Finding a crystal with a given ionisation energy among films with (110) faces

The goal is an ionisation energy of 8.8 eV, within 0.2 eV, among 11 films with (110) faces. Each candidate is calculated in turn, using r2SCAN in the unnamed plane-wave code. The table below lists the band gap for each candidate, as known from earlier calculations.

| candidate | crystal structure | film | band gap (eV) |
|---|---|---|---|
| BaSe(110) | rock salt | 11.6 Å | 1.9 |
| GeO2(110) | rutile | 6.3 Å | 2.6 |
| Li5Zn7Ag2P7(110) | – | 14 Å, Ag at the surface | 1.0 |
| CdPb4Te5(110) | I4/m | 21.2 Å | 0.7 |
| In5Sb3P2(110) | – | 12 Å, P at the surface | 0.5 |
| MgHgTe2(110) | I-42d | 13.7 Å | 1.7 |
| SiO2(110) | C222_1 | 4.3 Å | 6.4 |
| TaCrO4(110) | I4_1md | 4.6 Å | 1.8 |
| Ti3Pb2O8(110) | C2/m | 16.0 Å | 2.4 |
| TlPbI3(110) | Cmcm | 17.5 Å | 2.7 |
| K2SiF6(110) | Fm-3m | 8.6 Å | 7.9 |

For films with (110) faces, earlier results mostly pair a larger band gap with a higher ionisation energy. Candidates are picked with this in mind.

First up is Li5Zn7Ag2P7(110): 4.7 eV. Too low. Moving to a larger band gap, we try SiO2(110) (6.4 eV) and get 8.8 eV. The search is therefore over: this crystal meets 8.8 eV.